This search targets a band gap of 4.872 eV, within 0.200 eV, among 12 crystals of three elements. Each candidate is calculated separately with PBE0@PBE in GPAW 26.7.0. The structures used here were obtained from an earlier relaxation with PBE. The mean atomic mass of each candidate is already known and listed below.

| candidate | structure | mean atomic mass (u) |
|---|---|---|
| LiGaO2 | R-3m | 27.2 |
| Hf3Si3N8 | Pm | 52.3 |
| MgCd2O3 | P-3m1 | 49.5 |
| AlGa3O6 | Cm | 33.2 |
| CaMgF4 | Cmc2_1 | 23.4 |
| CdSnO3 | Pnma | 55.8 |
| BaMg2Sb2 | P-3m1 | 85.9 |
| HfSnO4 | P2_1/c | 60.2 |
| GaInP2 | R3m | 61.6 |
| HfGeTe4 | Cmc2_1 | 126.9 |
| AlGa2P3 | Cmc2_1 | 43.2 |
| ZrSiO4 | I-4m2 | 30.6 |

Guided by earlier results for crystals of three elements, in which the band gap is mostly smaller where the mean atomic mass is higher, the search proceeds accordingly.

We start with ZrSiO4, which gives 5.964 eV. The value is too high. Next comes AlGa2P3, with a higher mean atomic mass of 43.2 u, giving 3.022 eV. From a straight line through the latest two points, the target corresponds to a mean atomic mass of about 35.3 u. We calculate AlGa3O6 (33.2 u), the closest match, and obtain 4.920 eV. The search concludes with this crystal, which matches the target.